### Matching a desired minimum direct gap within a set of crystals that contain silicon

Which of 11 crystals that contain silicon has a minimum direct gap of 1.227 eV, within 0.100 eV? To find out, we calculate the minimum direct gap of one candidate after another with revPBE in SIESTA. The geometries were taken from an earlier relaxation with PBEsol.

The mean atomic mass of each candidate is already known and is listed in the following table.

| candidate | structure | mean atomic mass (u) |
|---|---|---|
| HfSi4GeN8 | F-43m | 34 |
| Si3Ge3N8 | R-3m | 30 |
| Sc2SiGeO7 | Cm | 28 |
| ZrSi4GeN8 | F-43m | 28 |
| Ti3SiO8 | Cmmm | 25 |
| Si2GeSn3N8 | Pm | 43 |
| Si2GeO6 | C222 | 25 |
| Si3Ge3N8 | Pm | 30 |
| Si2N2O | Cmc2_1 | 20 |
| SiSn3O8 | Cmmm | 43 |
| Si2P2O | Cmc2_1 | 27 |

The choice of candidates is guided by earlier results for crystals that contain silicon, in which a higher mean atomic mass mostly came with a smaller minimum direct gap.

For HfSi4GeN8, the first crystal calculated, the result is 3.310 eV. That is above the target, so we choose Si2GeSn3N8, whose mean atomic mass of 43 u is higher. It gives 1.287 eV. Since this is within the tolerance of the target, no further crystals need to be examined.